Candidates among crystals that contain scandium for a required band gap

To find which of 11 crystals that contain scandium has a band gap of 0.9 eV within 0.1 eV, calculations with PBEsol in VASP were carried out candidate by candidate. For each candidate, the volume per atom is known from previous calculations and is shown in the table below.

| candidate | structure | volume per atom (Å³) |
|---|---|---|
| ScAl5N6 | P-4m2 | 11.06 |
| ScCu3S3 | R-3 | 15.71 |
| ScTaInC | P6_3mc | 16.30 |
| Sc3Ge2N3O4 | I-4m2 | 10.52 |
| YScAl2N4 | P-42m | 13.07 |
| ScGaN2 | Pmmn | 10.34 |
| Sc4Al3GaO12 | R3 | 10.21 |
| ScVCu2 | P4/mmm | 14.58 |
| ScS | rock salt | 17.11 |
| Lu2Sc3N5 | Immm | 11.91 |
| LaSc2InO6 | R32 | 12.69 |

Earlier results for crystals that contain scandium show that those with a larger volume per atom mostly have a smaller band gap. This relation was used to guide the choice of candidates.

The calculation for ScS, taken first, gave 0.0 eV.

A crystal with a smaller volume per atom was needed after this low value, and ScCu3S3, at 15.71 Å³, was calculated, giving 0.9 eV.

With this, the sought crystal was found after two runs in total.